## Determination of the strain along [0001] under uniaxial stress at which InAlSb2 (R3m) attains a prescribed band gap

The strain along [0001] under uniaxial stress at which the band gap of InAlSb2 (R3m) attains 0.37 eV, to within 0.01 eV, is to be determined. For this purpose, calculations are carried out with PBE using Quantum ESPRESSO 7.5. The settings open to calculation are restricted to -3, -2, -1 and 0 %.

The search is begun at 0 %, where 0.20 eV is obtained. The first run was made at the outermost setting available, and the value it gave lies below the target. Only settings on one side therefore remain, and the next run is made at -1 %, which gives 0.27 eV. A straight line through the last two runs reaches the target at about -2.4 %. The nearest available setting is -2 %, which gives 0.33 eV. From a straight line through the two most recent results, the target is expected at about -2.7 %. At -3 %, the closest setting available, 0.37 eV is obtained. The deviation from the target of 0.37 eV is within the tolerance, so the search stops here, after four runs in all.